This search looks for the strain along [1-100] under uniaxial stress that gives WMo3O8 (P-6m2) a volume per atom of 11.53 Å³, within 0.01 Å³. All runs use rev-vdW-DF2 in VASP 6.6.1. The available settings are -2, -1, 0, +1 and +2 %. No others can be run.

The first run is at 0 %. It gives 11.48 Å³. Stretching a crystal usually gives it more volume. The value so far is too low. So +2 % is tried next. It gives 11.58 Å³. A straight line through the last two runs reaches the target at about +1.0 %. The nearest available setting is +1 %. It gives 11.53 Å³. This lies within the tolerance. The search ends.